**Band gap of crystals of space group Fm-3m: search for a target value**

Among 12 crystals of space group Fm-3m, one with a band gap of 3.255 eV, within 0.200 eV, was sought. Each candidate was calculated in turn with WC in FLEUR. The crystal structures had been relaxed with r2SCAN beforehand.

The table below lists the known mean atomic mass of each candidate.

```
candidate  mean atomic mass (u)
K2CaMgF6                     26
Ba2ZrSnO6                    58
BaZr2PbO6                    62
Ca2ZrSnO6                    39
Tl2SnCl6                     82
Rb2WCl6                      63
Cs3Bi                       152
W3Mo                        162
Sr2ZrSnO6                    48
BaCaZr2O6                    46
Ba2ZrTiO6                    51
Ca2MgWO6                     38
```

Earlier results for crystals of space group Fm-3m showed that those with a higher mean atomic mass mostly had a smaller band gap. This guided the choice of candidates.

The search began with Ba2ZrTiO6, which gave 2.337 eV. Too low, so the search moved to a lower mean atomic mass, choosing K2CaMgF6 at 26 u. It gave 6.769 eV. By a straight line through the last two points, the target lay at a mean atomic mass of about 46 u. Among the remaining candidates BaCaZr2O6 was nearest (46 u) and gave 3.210 eV. This crystal met the target within the tolerance, so the search ended here.